Our task is to find the biaxial strain in the (111) plane at which ZnO (zinc blende) has a density of 5.587 g/cm³, within 0.010 g/cm³. We shall do this by running PBE calculations in Quantum ESPRESSO. Runs are possible at -2, -1, 0, +1 and +2 %, and at no other settings in between or beyond these.

We begin at 0 %, which gives 5.486 g/cm³.

So far the value is too low. Since stretching a crystal usually lowers its density, the next setting to try is -2 %, which gives 5.619 g/cm³.

The target lies between the results at -2 % and 0 %, so we try -1 %, which lies between them. It gives 5.551 g/cm³.

The settings -2 % and -1 % are neighbours, and the target of 5.587 g/cm³ lies between their results, but neither result is within the tolerance. The closest is -2 %, with 5.619 g/cm³. A straight line between the two results would reach the target at about -1.5 %.